Which of the crystals that contain zirconium has the wanted Young's modulus

The goal is a Young's modulus of 96.7 GPa, with a tolerance of 10.0 GPa, among 11 crystals that contain zirconium. We work through them one by one with PET-OMat-S calculations in UPET 0.3.1. We can start from what earlier calculations tell us, namely the formation energy of each candidate:

| candidate | structure | formation energy (eV/atom) |
|---|---|---|
| ZrTa2N3 | P-6 | −1.3458 |
| Zr3Sn3N8 | R3 | −0.5727 |
| ZrHf2Ti2N5 | R3m | −1.7720 |
| Zr2VC3 | Immm | −0.6452 |
| ZrAlC2 | P4/mmm | −0.0377 |
| Zr3VRuMoSi3 | Pm | −0.7548 |
| Zr3Nb3SnSb | R3 | −0.2665 |
| Zr2ZnInNi | Cmmm | −0.4160 |
| ZrSi5Ge4C2 | Cm | 0.1340 |
| Zr2NbCN2 | Immm | −1.3224 |
| ZrHfC | Pmn2_1 | −0.6463 |

We can lean on what is known for crystals that contain zirconium. There, those with a higher formation energy have mostly shown a lower Young's modulus, and this guides the choice.

The first candidate is ZrAlC2, which gives 271.0 GPa. Since that's too high, we look for a higher formation energy. For ZrSi5Ge4C2 the formation energy is 0.1340 eV/atom, and the result is 100.8 GPa. This is close enough to the target of 96.7 GPa, so the search can stop with this crystal.